Crystals that contain oxygen: picking a crystal by its density

The search covers 15 crystals that contain oxygen. The goal is a density of 5.00 g/cm³ within 0.10 g/cm³, calculated for each candidate in turn with AM05 in SIESTA 5.4.2. The table gives the mean atomic mass, already known, for every candidate.

\begin{tabular}{lr}
\hline
candidate & mean atomic mass (u) \\
\hline
Sr2TiSnO6 (P4/mmm) & 43.78 \\
TiO2 (P4\_2/nmc) & 26.62 \\
KLaZr2O6 (Amm2) & 45.64 \\
Li2NbBiO6 (R-3) & 41.18 \\
Mg4ZnSnO6 (P-3m1) & 31.44 \\
Mg2SnO4 (spinel) & 33.05 \\
Nb2O5 (Cmmm) & 37.97 \\
Si3GeO8 (P3) & 23.74 \\
BaSnO3 (R-3) & 60.81 \\
Sr2ZrSnS2O4 (I4/m) & 51.33 \\
V2O5 (P-1) & 25.98 \\
KTiBiO4 (P4/nmm) & 51.42 \\
Na2SeO4 (Cmcm) & 26.99 \\
SnO2 (P6\_222) & 50.24 \\
Li3Zn2SbO6 (C2/m) & 30.78 \\
\hline
\end{tabular}

We pick candidates with a simple rule that holds for crystals that contain oxygen: a higher mean atomic mass usually comes with a higher density. You start with BaSnO3, which gives 6.13 g/cm³. That is too high, so the next candidate has a lower mean atomic mass: SnO2, with 50.24 u. It gives 3.67 g/cm³. The value is too low. Next is KTiBiO4, whose mean atomic mass of 51.42 u is higher, and the result is 6.07 g/cm³. The result lies above the target. You move to a lower mean atomic mass and pick Sr2ZrSnS2O4 (51.33 u), which yields 5.01 g/cm³. That matches the target of 5.00 g/cm³, and the search ends after four runs.